**The elastic constant C13 of crystals that contain aluminium: locating a match**

We search among 10 crystals that contain aluminium for one with an elastic constant C13 of 47 GPa within 2 GPa, computing one candidate after the other with PET-MAD-S 1.6+D3(BJ) in UPET. Earlier calculations give the formation energy of each candidate, as the following table lists.

```
candidate    structure  formation energy (eV/atom)
AlCd2AgSe4       I-42m                      -0.733
AlGa3In3As7        R3m                      -0.402
AlCd2AgTe4       I-42m                      -0.479
Sc2AlN3          P-3m1                      -2.010
AlGa3TlSb5         R3m                      -0.130
AlAsSe2S2          P-4                      -0.490
AlAs          wurtzite                      -0.589
AlGa2InSe4        P3m1                      -0.699
Al2CS             P3m1                      -0.627
AlCd2AgS4        I-42m                      -0.916
```

For crystals that contain aluminium, earlier results link a higher formation energy mostly to a lower elastic constant C13. We pick candidates with this in mind. We start with AlAsSe2S2, which gives 11 GPa. Since the value is too low, we choose AlCd2AgS4, with a lower formation energy of -0.916 eV/atom, and obtain 58 GPa. A straight line through the last two results places the target at a formation energy of about -0.816 eV/atom. Among the remaining candidates, AlCd2AgSe4 comes nearest, with -0.733 eV/atom, and gives 48 GPa. With this the target 47 GPa is reached, and this crystal is our answer. The search uses three runs.